### Adjusting pressure to reach a chosen lattice parameter c in Ta2O5 (C2/c)

The question was at which pressure the lattice parameter c of Ta2O5 (C2/c) came to 5.435 Å, within 0.005 Å. This was answered by r2SCAN+rVV10+SOC calculations in the unnamed code. Only the settings 0, 3, 6 and 9 GPa were available for runs.

First run at 0 GPa: 5.509 Å.

Since the value was too high and pressure usually shortens the lattice parameters, the setting was moved to 6 GPa. That run gave 5.438 Å. The result lay within the tolerance, so the search stopped there.